At what strain along [001] under uniaxial stress does the mean nearest-neighbour distance of Zr5TiN6 (C2/m) come to 2.2529 Å, within 0.0007 Å? To find out, calculations were run with PET-OMat-S in UPET. Calculations are available only at the settings 0, +1.5, +3 and +4.5 %.

The first run, at 0 %, gives 2.2446 Å. It is established that stretching a crystal usually moves its atoms apart. Since the value so far is too low, the search moved to +3 %, where the calculation gave 2.2586 Å. From the last two runs, a linear estimate puts the target at roughly +1.8 %. At +1.5 %, the nearest setting available, the result is 2.2532 Å. Since this value is within the tolerance of the target value, no further runs are needed.